## Searching crystals that contain tungsten for a target formation energy

Which of 12 crystals that contain tungsten has a formation energy of -0.7417 eV/atom, within 0.0400 eV/atom? We calculate the formation energy for one candidate at a time, using rev-vdW-DF2 in Quantum ESPRESSO 7.5.

We already know the mean atomic mass for all candidates. The table shows these values.

| candidate | mean atomic mass (u) |
|---|---|
| Zr2TiWSe8 (P2/m) | 87.16 |
| W3MoSe6S2 (P3m1) | 98.78 |
| W2Te3Se (P3m1) | 138.24 |
| WSnS4 (Pmn2_1) | 71.80 |
| W2TeSe2S (Pm) | 114.21 |
| TaWSe2S2 (P-6m2) | 97.81 |
| WMoTe3Se (P-3m1) | 123.59 |
| WMoTe4 (Cm) | 131.70 |
| TaW3Te2Se6 (P-6m2) | 121.79 |
| Ta2W2Te5Se3 (P3m1) | 133.71 |
| Hf2W2Te6SeS (Pm) | 133.44 |
| TaNbW2S8 (P-6m2) | 74.83 |

The choice was guided by earlier results for crystals that contain tungsten. In that group, those with a higher mean atomic mass mostly have a higher formation energy.

Our first candidate is W2TeSe2S, with a calculated formation energy of -0.5203 eV/atom.

That value is too high. We move to a lower mean atomic mass and take W3MoSe6S2, whose mean atomic mass is 98.78 u. The result is -0.6742 eV/atom.

We draw a straight line through the last two results. It meets the target at a mean atomic mass of about 92.01 u. The nearest remaining crystal is Zr2TiWSe8 (87.16 u). Its result is -1.0053 eV/atom.

A linear estimate from the last two results gives a mean atomic mass of about 96.41 u. TaWSe2S2 is the closest of the remaining candidates, with 97.81 u. It gives -0.8819 eV/atom.

At this point no candidate is left to try in the expected range. The search rule and the earlier results put the mean atomic mass of the wanted crystal between 97.81 u and 98.78 u. The closest we found was W3MoSe6S2, at -0.6742 eV/atom. The search ends without a crystal that fits.